Adjustment of biaxial strain in the (001) plane to reach the required maximum zone-centre phonon frequency without LO shift of HfPtSi (Pnma)

For HfPtSi (Pnma), the biaxial strain in the (001) plane was sought at which the maximum zone-centre phonon frequency without LO shift equalled 393.38 cm⁻¹ to within 0.80 cm⁻¹. All runs used PET-OMat-S+D3(BJ) in UPET. The available runs covered 0, +0.5, +1 and +1.5 %, and nothing in between or beyond.

The search started at +1 %, which gave 388.18 cm⁻¹. Too low. A further run at +1.5 % was made to establish the direction and returned 384.44 cm⁻¹. The last two runs, joined by a straight line, indicated about +0.30 %. At +0.5 %, the closest available, the result was 393.84 cm⁻¹. That value lay within the tolerance, and the search was closed.